This section seeks the pressure that brings the density of TaNbO5 (I4mm) to 4.526 g/cm³ within 0.010 g/cm³, using a series of PET-OMAD-S calculations in UPET. The set of settings at which calculations were possible is limited to 0, 2, 4, 6 and 8 GPa.

At 0 GPa, the initial run yields 4.459 g/cm³. The value obtained so far is too low. Since pressure raises the density, the next run uses 2 GPa, which gives 4.522 g/cm³. The target is thus reached within the tolerance, and the search ends here.